Among 11 crystals that contain lead, one with a formation energy of −1.3583 eV/atom within 0.0800 eV/atom is sought. Each candidate is calculated separately using MACE-MPA-0 in MACE.

Earlier calculations provide the volume per atom for all candidates, as listed below.

| candidate | structure | volume per atom (Å³) |
|---|---|---|
| BePbS2 | R3m | 22.5 |
| BaGe2PbO6 | P4/mmm | 12.3 |
| SiGe2Pb3 | P3m1 | 31.3 |
| Ni3PtPb4 | R3m | 19.9 |
| CdSn2Pb3Te6 | Amm2 | 33.6 |
| Li2Ta2PbO7 | I4/mmm | 12.5 |
| GePbO4 | Cmmm | 12.1 |
| Si2SnPbO8 | Imm2 | 10.9 |
| Mg5PbSe6 | P3m1 | 29.1 |
| Si2Ge3Pb | C222 | 24.5 |
| CaRu2PbO6 | R3m | 12.7 |

For crystals that contain lead, earlier results indicate that the formation energy is mostly higher when the volume per atom is larger. This rule guided the next choice. Si2SnPbO8 is calculated first. Its formation energy is −1.9226 eV/atom. Since the value is too low, the next candidate should have a larger volume per atom. Li2Ta2PbO7 (12.5 Å³) is chosen and gives −2.5937 eV/atom. The result for Li2Ta2PbO7 moved away from the target, against the rule of thumb. The volume per atom therefore does not determine the result alone. Because the result is too low, BePbS2 is calculated next, as its volume per atom of 22.5 Å³ is larger. It gives −0.5235 eV/atom. A straight line through the last two results puts the target at a volume per atom of about 18.5 Å³. Of the candidates left, Ni3PtPb4 comes nearest, with 19.9 Å³, and it gives 0.1221 eV/atom. For Ni3PtPb4, the result moved away from the target despite the rule of thumb. This indicates that volume per atom alone is not decisive. Since the value is too high, the next candidate should have a smaller volume per atom. CaRu2PbO6 (12.7 Å³) is chosen and gives −1.4134 eV/atom. This is the crystal being searched for, and the search ends after five runs.